### Memo: which of the films that contain titanium meets the wanted ionisation energy

Goal: among 10 films that contain titanium, find one with an ionisation energy of 7.45 eV within 0.09 eV. The ionisation energy is computed with LDA in VASP 6.6.1 for one candidate after another. From earlier calculations I already have the mean nearest-neighbour distance of every candidate. They are listed here.

```
candidate,crystal structure,film,mean nearest-neighbour distance (Å)
Hf3Ti2O10(100),–,"9 Å, Ti at the surface",1.962
TiZnMoO6(010),Cm,3.7 Å,1.792
ZrTiO4(100),I-4m2,3.9 Å,1.887
Sr2TiSnO6(100),I4/m,11.1 Å,2.032
TiO2(100),Pbcn,6.8 Å,1.829
Sr2HfTiO6(100),I4/m,5.5 Å,1.990
TiSnO4(100),I-4m2,7.6 Å,1.903
MgTi2O5(001),Cmcm,14.8 Å,1.846
HfTiO4(100),P-42_1m,7.0 Å,1.895
Ti2Ni2SiGe(100),Pmn2_1,3.6 Å,2.305
```

Earlier results for films that contain titanium show that those with a larger mean nearest-neighbour distance mostly have a lower ionisation energy. This relation guides the choice among the candidates. For Hf3Ti2O10(100), the first candidate, I get 6.12 eV. Since the result is below the target, I picked a crystal with a smaller mean nearest-neighbour distance: TiZnMoO6(010), at 1.792 Å. It gives 7.60 eV. From the last two runs, a straight line reaches the target at a mean nearest-neighbour distance of about 1.809 Å. I took TiO2(100) (1.829 Å), the nearest one left, and got 8.11 eV. With TiO2(100) the result moved away from the target. So mean nearest-neighbour distance alone does not settle it, and I continue. Since the result is above the target, I picked a crystal with a larger mean nearest-neighbour distance: TiSnO4(100), at 1.903 Å. It gives 7.40 eV. That is within tolerance of the target, so this is the crystal the search was for.